For TiCoSb (half-Heusler), the pressure is sought at which the lattice parameter a comes to 5.7916 Å, with a tolerance of 0.0040 Å. The runs are PBEsol calculations performed in GPAW. Runs can be performed at 0, 2, 4 and 8 GPa and at no other settings.

The first run, at 0 GPa, gives 5.8154 Å.

The current value is too high. It is known that pressure usually shortens the lattice parameters. The search therefore moves to 2 GPa, which yields 5.7917 Å.

With this result inside the tolerance, the search ends.